The task is to find the share of In replaced by Ga at which InAs (zinc blende) has a transverse speed of sound of 2.60 km/s. A deviation of 0.04 km/s is allowed. Each run is a calculation with PET-MAD-S 1.6, done in UPET. The allowed settings are 0, 25, 50, 75 and 100 %. We cannot run a calculation at any other setting.

First, a run at 0 %. This gives 2.06 km/s.
The first run used a setting at one end of the range, and its value is too low. Only settings on one side remain. The next run uses 50 %. It gives 2.42 km/s.
Draw a straight line through the last two results. It meets the target near 75 %. We run at 75 %, the closest setting. The result is 2.59 km/s.
The target of 2.60 km/s is reached within the tolerance. The search ends after three runs.